Determination of the pressure that gives TiSi2GeO8 (P3m1) a specified effective hole mass

Calculations with rSCAN in VASP are used to find the pressure at which the effective hole mass of TiSi2GeO8 (P3m1) comes to 1.71 mₑ, to within 0.01 mₑ. Calculations are available only at 0, 5, 10, 15 and 20 GPa.

Initially, a run is made at 0 GPa. It returns 1.91 mₑ. A value that is too high at the very edge of the range leaves only one direction open. Accordingly, 10 GPa is tried next, with a result of 1.79 mₑ. A straight line through the last two runs reaches the target at about 16.7 GPa. The nearest available setting lies at 15 GPa, where the result is 1.74 mₑ. A linear estimate from the last two runs places the target at about 18.0 GPa. The run is made at 20 GPa, the nearest available setting, and gives 1.71 mₑ. The value is thus close enough to the target of 1.71 mₑ, and the search concludes.